Which of 8 crystals of space group R-3m has a density of 12.373 g/cm³, within 0.200 g/cm³? We calculate the density one candidate at a time with PBEsol in GPAW. The table lists the known mean atomic mass of every candidate.

| candidate | mean atomic mass (u) |
|---|---|
| AgSbSe2 | 97 |
| Zr2V3Fe | 65 |
| BaBeTe2 | 100 |
| NaLaS2 | 57 |
| ZrZnH6 | 20 |
| NaLaSe2 | 80 |
| AlRuBi2O6 | 64 |
| PdRh | 105 |

Earlier results for crystals of space group R-3m show that a higher mean atomic mass mostly goes with a higher density. This guides the choice.

1. First candidate: NaLaS2, with 3.781 g/cm³.
2. Since the result is too low, the next candidate has a higher mean atomic mass: BaBeTe2, at 100 u, giving 5.718 g/cm³.
3. Below target. PdRh has a higher mean atomic mass, 105 u, and gives 12.338 g/cm³.

The result meets the target of 12.373 g/cm³, so this is our crystal.